### Searching crystals of four elements for a given mean nearest-neighbour distance

Our target is a mean nearest-neighbour distance of 2.44 Å, within 0.03 Å, among 15 crystals of four elements. The mean nearest-neighbour distance is calculated one crystal at a time with SevenNet-l3i5 in SevenNet 0.13.0.

We start from the known mean atomic mass of each candidate:

| candidate | structure | mean atomic mass (u) |
|---|---|---|
| ZrNb2Pb3O9 | Pmm2 | 70 |
| TiNbPb2O6 | P4/mmm | 65 |
| HfTi3S7O | Amm2 | 47 |
| CdSiAsP | Cc | 62 |
| Hf3W3Si2C4 | P3m1 | 99 |
| CaCdS2O8 | Amm2 | 29 |
| AlAgPtIr | P4mm | 131 |
| Ta2WMoP4 | P3m1 | 96 |
| TaAlSn2O6 | P4/mmm | 54 |
| HfReTe2S2 | Imm2 | 114 |
| GaCuHg2S4 | Ama2 | 83 |
| TiGe2S2O4 | P1 | 36 |
| TaPb2BiO6 | I4/m | 90 |
| MgSc6HfO12 | C2 | 33 |
| CsRbZrCl6 | F-43m | 58 |

The choice is guided by earlier results for crystals of four elements, in which those with a higher mean atomic mass mostly have a larger mean nearest-neighbour distance. Starting with TaAlSn2O6, we get 2.09 Å. Since the result is below the target, we pick TaPb2BiO6, with a higher mean atomic mass of 90 u. Result: 2.17 Å. Below the target, so we choose HfReTe2S2, whose mean atomic mass of 114 u is higher, and obtain 2.54 Å. A linear estimate from the last two results points to a mean atomic mass of roughly 108 u. The closest remaining candidate is Hf3W3Si2C4, at 99 u, which gives 2.30 Å. Let's close this search. Our rule and the runs so far tell us the right crystal should sit between 99 u and 114 u in mean atomic mass. There is no remaining candidate in that interval. Of everything we computed, HfReTe2S2 came closest, with 2.54 Å.